The aim here is to find the biaxial strain in the (11-20) plane at which Ga3AsPN (P3m1) has a volume per atom of 18.978 Å³, to within 0.060 Å³, using PBE in VASP. Runs can be carried out at -2.4, -1.2, 0, +1.2 and +2.4 % but not in between or beyond these settings.

Our first run is at 0 % and gives 18.668 Å³.

So far the value is too low. Since stretching a crystal usually gives it more volume, the next run moves to the side that this points to, with +2.4 %, and gives 19.227 Å³.

A straight line through the last two runs reaches the target at about +1.3 %. The nearest available setting is +1.2 %, which gives 18.938 Å³.

That is within the tolerance, so the search stops here.